Among 14 crystals of space group C2/m that contain oxygen, one with a density of 4.601 g/cm³ to within 0.100 g/cm³ is sought. Each candidate in turn is calculated with PET-MAD-S 1.6+D3(BJ) in UPET. Below, each candidate is listed with its mean atomic mass, which is already known.

```json
[
  {"candidate": "Ga2O3", "mean atomic mass (u)": 37.49},
  {"candidate": "TaNO", "mean atomic mass (u)": 70.32},
  {"candidate": "Li3Zn2SbO6", "mean atomic mass (u)": 30.78},
  {"candidate": "ZrO2", "mean atomic mass (u)": 41.07},
  {"candidate": "Mg2ZnO3", "mean atomic mass (u)": 27.00},
  {"candidate": "AlWO4", "mean atomic mass (u)": 45.80},
  {"candidate": "ZrHfMo4O16", "mean atomic mass (u)": 41.34},
  {"candidate": "ZnSiO3", "mean atomic mass (u)": 28.29},
  {"candidate": "ZrMo2O8", "mean atomic mass (u)": 37.37},
  {"candidate": "TiO2", "mean atomic mass (u)": 26.62},
  {"candidate": "ZrTiO4", "mean atomic mass (u)": 33.85},
  {"candidate": "Ba2LaNbO6", "mean atomic mass (u)": 60.25},
  {"candidate": "Si3GeO8", "mean atomic mass (u)": 23.74},
  {"candidate": "Cs2NbW2SbO12", "mean atomic mass (u)": 57.79}
]
```

Among crystals of space group C2/m that contain oxygen, a higher mean atomic mass has mostly gone together with a higher density in earlier results, and the choice of candidates follows this trend.

1. First, TiO2 is calculated. Its density comes out as 3.751 g/cm³.
2. Since the value is too low, ZrTiO4 is chosen next for its higher mean atomic mass of 33.85 u. It yields 4.413 g/cm³.
3. The last two results, joined by a straight line, point to a mean atomic mass of about 35.90 u. The next candidate is ZrMo2O8, whose mean atomic mass of 37.37 u comes closest, and it gives 4.244 g/cm³.
4. The rule of thumb fails for ZrMo2O8, whose result lies further from the target. Other things besides the mean atomic mass matter, and the search continues. Since the value is too low, ZrO2 is chosen next for its higher mean atomic mass of 41.07 u. It yields 4.623 g/cm³.

This crystal is therefore the one sought, and the search ends.